Reaching a target maximum atomic spin moment in CaCoAgAs2 (I-4m2) through the biaxial strain in the (001) plane

The question is at which biaxial strain in the (001) plane the maximum atomic spin moment of CaCoAgAs2 (I-4m2) reaches 1.294 μB, within 0.005 μB. I answered it with PBE calculations in VASP 6.6.1. Calculations can only be done at -1.5, -1, -0.5 and 0 %.

The first run is at 0 % and gives 1.228 μB. The first result, taken at the outermost setting, was under the target. The search can only move one way from there, so -1 % followed, giving 1.291 μB. With this result inside the tolerance, the search is complete after two runs.